### Which strain along [100] under uniaxial stress gives KLaSn2O6 (P4/mmm) the minimum direct gap we want

The question is at which strain along [100] under uniaxial stress the minimum direct gap of KLaSn2O6 (P4/mmm) reaches 3.83 eV, within 0.02 eV. I answer it with HSE06@PBE calculations in GPAW. I relaxed the crystal structures beforehand with r2SCAN, a different method from the one behind these values. Keep in mind that the setup allows -2.4, -1.2, 0, +1.2 and +2.4 % and nothing else.

The first result, at -2.4 %, is 3.91 eV.

The first run was made at an extreme of the available settings, and the value obtained was too high. Only the settings on one side therefore remain, and -1.2 % is taken next. It gives 3.83 eV.

That result is close enough to 3.83 eV, and the search ends after two runs.